The task is to find the biaxial strain in the (111) plane at which SrTiO3 (cubic perovskite) has a volume per atom of 11.252 Å³, within 0.040 Å³. For this, calculations are made with r2SCAN in VASP 6.6.1. Calculations can be run only at the following settings: -4.5, -3, -1.5 and 0 %.

The search is started at −1.5 %, where 11.739 Å³ is obtained. So far the result is too high. It is known that stretching a crystal usually gives it more volume. Accordingly, −3 % is tried next, and 11.501 Å³ is obtained. From the last two runs, a straight line gives about −4.6 % for the target. The closest available setting, −4.5 %, is chosen, and 11.271 Å³ is found. The required accuracy has been reached, and the search is finished with three runs.